**The mean nearest-neighbour distance of InAs (zinc blende) as a function of the share of In replaced by Ga**

For InAs (zinc blende), the goal is a mean nearest-neighbour distance of 2.453 Å within 0.010 Å, and r2SCAN calculations in the unnamed plane-wave code are used to find the share of In replaced by Ga that achieves it. Only the settings 0, 25, 50, 75 and 100 % were available for the calculations, and any answer must be drawn from them.

At 50 %, the initial run gives 2.517 Å.

The value is too high. Because one run cannot indicate the direction, a second one at 0 % is needed, and it gives 2.645 Å.

From the last two runs, a linear estimate puts the target at roughly 75 %. At 75 %, the closest setting available, the result is 2.488 Å.

Following a linear estimate of about 92 % from the last two runs, we take the closest available setting, 100 %, which gives 2.454 Å.

That is close enough to the target of 2.453 Å, and the search is complete after four runs.